**How the biaxial strain in the (100) plane must be set to reach the wanted strain normal to the plane in TiSiO4 (I4_1md)**

Task: determine the biaxial strain in the (100) plane for which the strain normal to the plane of TiSiO4 (I4_1md) equals 0.3 % to within 0.1 %, using PBE calculations in Quantum ESPRESSO. We may carry out runs at -1.5, -0.75, +0.75 and +1.5 % and at no intermediate or additional settings.

A first calculation at +0.75 % yields -0.4 %. The value so far is too low. Since a crystal that is stretched in a plane usually gets thinner across it, the next setting to try is -0.75 %, which gives 0.4 %. This falls within the tolerance, which ends the search. Interpolation between the runs puts the exact value of 0.3 % at about -0.562 %.